I looked among 13 crystals that contain gallium for a minimum direct gap of 0.8 eV, within 0.1 eV. The minimum direct gap was calculated for one candidate after another, with r2SCAN in GPAW 26.7.0. Before the calculations, the crystal structures had been relaxed with PBEsol. The table below gives the known mean atomic mass of every candidate.

```
candidate           mean atomic mass (u)
YGa2InO6 (R32)                      43.9
Sc2GaN3 (P-3m1)                     33.6
Al2GaN3 (I-4m2)                     27.6
GaBP2 (R3m)                         35.6
YGa2InO6 (P-3m1)                    43.9
AlGa2As3 (Imm2)                     65.2
Al2Ga3InSb6 (P3m1)                  92.4
AlGaIn2S6 (P-6m2)                   51.9
ScAlGa2N4 (P-4m2)                   33.4
Ga2InP3 (Cm)                        57.9
GaIn3Cu4O8 (P2/m)                   49.8
LuGa2InO6 (R3)                      52.5
AlGaCu2O4 (P2/m)                    36.0
```

For crystals that contain gallium, earlier results indicate that a higher mean atomic mass mostly goes with a smaller value of minimum direct gap, and I chose the candidates with this in mind.

I started with AlGaCu2O4, which gives 1.8 eV. Since the result is too high, the next candidate has a higher mean atomic mass. I chose AlGaIn2S6 (51.9 u), which gives 0.8 eV. So this is the crystal that the search was meant to find, reached after two runs.